It is asked at which strain along [001] under uniaxial stress the uniaxial stress of SbAs3 (Pm) reaches 1.3 GPa, within 0.3 GPa. The question is answered by calculations with PBEsol+D3(BJ) in SIESTA. The settings open to calculation are restricted to -1.6, -0.8, +0.8 and +1.6 %.

At -0.8 %, the first run yields -1.4 GPa.

Because the current result is too low and more stretching needs more tensile stress, the search proceeds to +0.8 %. The value found there is 1.3 GPa. The deviation from the target of 1.3 GPa is within the tolerance, so the search stops here, after two runs in all.